### How the density of In3Ni2 (P-3m1) responds to pressure

The aim is to find the pressure at which the density of In3Ni2 (P-3m1) reaches 9.13 g/cm³, within 0.04 g/cm³. Calculations with PET-OMat-S in UPET answer this. Only the settings 0, 3, 6 and 9 GPa were available for the runs.

The starting point is 0 GPa. It gives 8.44 g/cm³. The result so far is too low. It is known that pressure raises the density. The next run therefore uses 6 GPa. It gives 8.93 g/cm³. By a linear estimate, the target lies at roughly 8.4 GPa. The run is made at 9 GPa, the nearest available setting. It returns 9.14 g/cm³. The tolerance is met, and the search stops after three runs.